Elastic constant C11 as a criterion for choosing among crystals that contain scandium

The aim is to identify, among 9 crystals that contain scandium, a crystal with an elastic constant C11 within 4 GPa of 189 GPa. The elastic constant C11 is obtained with r2SCAN in VASP 6.6.1 for a single candidate at a time.

Listed below is the formation energy of each candidate, as found in earlier calculations.

```
candidate	structure	formation energy (eV/atom)
ScNiBi	half-Heusler	-0.71
Sc2AgAsSe2	I-4m2	-1.13
ScF3	ReO3 type	-4.26
Sc3InN	Pm-3m	-1.30
Sc2InN3	P-3m1	-1.44
CuScO2	R-3m	-2.62
Sc3AlC	Pm-3m	-0.73
YScO3	R-3	-3.86
ScS	rock salt	-2.12
```

The selection is guided by a trend found earlier for crystals that contain scandium: those with a higher formation energy tend to have a lower elastic constant C11.

The first calculation concerns Sc3AlC, and the result is 232 GPa.

A higher formation energy is called for, as the last value was too high. For ScNiBi, with a formation energy of -0.71 eV/atom, the calculation gives 187 GPa.

For ScNiBi the result, 187 GPa, is within the required tolerance. The search is complete after two runs.